For Zr5CdPb3 (P6_3/mcm), the biaxial strain in the (0001) plane is changed until the mean nearest-neighbour distance is 2.9592 Å, within 0.0010 Å. All runs are done with r2SCAN in VASP. Only the values -1, -0.5, 0, +0.5 and +1 % can be sampled in the calculations.

The first run, at 0 %, gives 2.9661 Å. The value so far is too high. We know that stretching a crystal usually moves its atoms apart. The next run therefore used -1 %. It gave 2.9526 Å. From a straight line through the last two points, the target lies at about -0.51 %. The run at -0.5 % gives 2.9593 Å. This is within the tolerance of the target. The search ends here.